# The maximum zone-centre phonon frequency without LO shift of crystals of space group C222 and the search for a match

There are 13 crystals of space group C222 to choose from. We want one with a maximum zone-centre phonon frequency without LO shift of 149 cm⁻¹, give or take 20 cm⁻¹. Each candidate is calculated in turn with PET-OMat-S in UPET. Here are the candidates with their mean atomic mass, which is already known.

| candidate | mean atomic mass (u) |
|---|---|
| Ta3Si4As2 | 89 |
| TiNb2Si6 | 45 |
| ZrTaNb2Si8 | 57 |
| Mg4Sc2NbVSb4 | 68 |
| CuAuSn8 | 121 |
| ZrTi2NbO8 | 34 |
| TaMo2Si6 | 60 |
| Zn3Te2Se | 88 |
| HfTi2MoO8 | 42 |
| Ga6AsP5 | 54 |
| Zr2CoNi2RuSi4 | 57 |
| TaW2Ge6 | 109 |
| PdPtSn8 | 125 |

A rule of thumb guides the next pick. In earlier results for crystals of space group C222, those with a higher mean atomic mass mostly have a lower maximum zone-centre phonon frequency without LO shift.

We start with Zn3Te2Se. The result is 193 cm⁻¹. Too high. TaW2Ge6 has a higher mean atomic mass, namely 109 u, so it comes next. It gives 249 cm⁻¹. TaW2Ge6 breaks the rule of thumb. Its result is further from the target. Other things besides the mean atomic mass matter. The search continues. To bring the value down, we need a higher mean atomic mass. PdPtSn8 has 125 u and gives 152 cm⁻¹. This is the crystal the search was looking for.